Which of 10 crystals that contain tin has a shear modulus of 101 GPa, within 4 GPa? To answer this, MACE-MPA-0 calculations in MACE were run for one candidate at a time.

Earlier calculations had already given the mean nearest-neighbour distance for every candidate. These values are shown in the table.

```
candidate             structure  mean nearest-neighbour distance (Å)
AuPdSn8                    C222                                 2.84
Ag2AuSn                    Pmm2                                 2.97
ZrSiSn2O8                  C2/m                                 1.92
Cd4SnTeS4                   R3m                                 2.80
NiIrSn4                  P4/mmm                                 2.74
BaSnO3         cubic perovskite                                 2.27
In5Au3Sn3Sb                Amm2                                 2.91
Ge2Sn2Pb3C3                P3m1                                 2.37
ZrSiGeSnO8                  P-1                                 1.88
La4Mn2FeCoSn4             I-42m                                 2.89
```

Among crystals that contain tin, a larger mean nearest-neighbour distance had mostly gone with a lower shear modulus in earlier results. The search used this as a guide, within crystals that contain tin only. First, AuPdSn8 was calculated. Its shear modulus came out as 10 GPa. The result lay below the target. The next candidate, ZrSiGeSnO8, had a smaller mean nearest-neighbour distance (1.88 Å) and gave 105 GPa. It matched 101 GPa within the tolerance, which identified it as the crystal looked for. The search took two runs.